**NbW2 (Fmmm) and the biaxial strain in the (001) plane needed for a target density**

This search asks which biaxial strain in the (001) plane gives NbW2 (Fmmm) a density of 14.909 g/cm³, to within 0.020 g/cm³. Each step is a PBE calculation in VASP. Only the settings 0, +0.8, +1.6 and +2.4 % are available for calculation.

We start at +0.8 % and obtain 15.167 g/cm³.

So far the result is too high, and physics points the way: stretching a crystal usually lowers its density. The search therefore tries +2.4 % and obtains 14.921 g/cm³.

That is within the tolerance, so the search stops here.